At which thickness of a film with (10-11) faces does the minimum direct gap of CdTiO3 (R-3) reach 2.664 eV, within 0.010 eV? We answer this with calculations using PBEsol in VASP 6.6.1. The calculations can be done only at 4.3, 8.7, 13 and 17.3 Å.

A first run at 13 Å gives 2.885 eV. Too high so far. A single run cannot show the direction. We therefore try 17.3 Å, which gives 2.886 eV.

The last step went the wrong way. So the next run is at 8.7 Å, on the other side. It gives 2.752 eV. The direction was right, but the step was too small. The next run is at 4.3 Å. The result is 2.665 eV. The result agrees with 2.664 eV within the tolerance. The search ends after four runs.